Among 13 crystals of space group R3, an elastic constant C33 of 347 GPa, within 9 GPa, is sought. Each candidate is calculated in turn with PBE in the unnamed plane-wave code.

Earlier calculations give the formation energy for each candidate, as follows.

| candidate | formation energy (eV/atom) |
|---|---|
| Hf3Ge3N8 | -0.597 |
| AlGa5As6 | -0.363 |
| Ti2CdGeO6 | -2.224 |
| Li2TaSbO6 | -2.160 |
| Lu3ScAl2Ga2O12 | -2.896 |
| Li2TaAsO6 | -2.066 |
| Hf2AlCuO6 | -2.678 |
| LaAl2GaO6 | -2.687 |
| ScAlBi2O6 | -2.055 |
| Ge3Sn3As8 | 0.145 |
| MgTi2GeO6 | -2.532 |
| ScAl3O6 | -3.071 |
| Li2TaPO6 | -2.290 |

Among crystals of space group R3, those with a higher formation energy have mostly had a lower elastic constant C33 in earlier results, and the search uses this.

For Lu3ScAl2Ga2O12, the first candidate, the elastic constant C33 is 188 GPa. The value falls short of the target, so the next candidate has a lower formation energy. ScAl3O6, at -3.071 eV/atom, gives 347 GPa. That is close enough to the target, and this crystal is the one looked for.